Which of 11 films that contain tungsten has an electron affinity of 3.825 eV, within 0.200 eV? Each candidate is calculated in turn. The calculations use r2SCAN in the unnamed plane-wave code. Each candidate already has a calculated band gap. The values are as follows.

| candidate | crystal structure | film | band gap (eV) |
|---|---|---|---|
| AlWO4(110) | C2/m | 9.7 Å | 1.322 |
| MgWO4(010) | P2/c | 5.8 Å | 4.427 |
| WSiO4(110) | I4_1md | 4.3 Å | 0.901 |
| CaWO4(101) | I4_1/a | 4.7 Å | 5.559 |
| WPbO4(001) | I4_1/a | 14.9 Å | 3.563 |
| WO3(100) | P4/ncc | 10.5 Å | 1.837 |
| RuWO4(001) | P-42_1m | 5.7 Å | 0.790 |
| In2WO6(001) | P4_2/mnm | 4.8 Å | 1.569 |
| SrW2O6(010) | C2/m | 13.2 Å | 1.711 |
| WSnO4(110) | I4_1md | 9.5 Å | 2.088 |
| CuWO4(010) | P2/c | 16.6 Å | 0.381 |

Earlier results for films that contain tungsten show a trend. Those with a larger band gap mostly have a smaller electron affinity. This guides the choice. The rule applies only to films that contain tungsten. A first calculation for RuWO4(001) gives 4.899 eV. That is too high. The next candidate has a larger band gap. It is WO3(100), with a band gap of 1.837 eV. It gives 7.132 eV. Against the rule of thumb, WO3(100) moved the value away from the target. The band gap does not settle everything. The search carries on. Since the value exceeded the target, CaWO4(101), with a larger band gap of 5.559 eV, was calculated next, yielding 1.997 eV. The last two results define a straight line. It reaches the target at a band gap of roughly 4.234 eV. MgWO4(010), at 4.427 eV, is the nearest remaining crystal. It yields 3.028 eV. A straight line through the last two results puts the target at a band gap of about 3.552 eV. Of the remaining candidates, WPbO4(001) comes nearest, at 3.563 eV. It gives 3.840 eV. The match is found. The search ends here, after five runs.